## Picking a candidate from crystals of space group P2_1 by density

Among 9 crystals of space group P2_1, we want one whose density is 5.572 g/cm³, within 0.100 g/cm³. The density is calculated for each candidate in turn, with PBE+D3(BJ) in VASP. We already have the mean atomic mass for all candidates, as shown in the table.

| candidate | mean atomic mass (u) |
|---|---|
| Sb3AsO6 | 53.62 |
| Li2H2SeO5 | 17.49 |
| Li2H2SO5 | 12.80 |
| CuH4C5SN3 | 14.41 |
| SbAsSeSI2 | 93.59 |
| SbP | 76.37 |
| AsP | 52.95 |
| SiGeO4 | 27.45 |
| KNbCl6 | 43.09 |

The choice is guided by earlier results for crystals of space group P2_1, where a higher mean atomic mass usually came with a higher density.

1. First up is SiGeO4, with a density of 3.208 g/cm³.
2. Since the value is too low, we try SbP, which has a higher mean atomic mass of 76.37 u. Result: 5.548 g/cm³.

The search is done, since this crystal is the match. Total: two runs.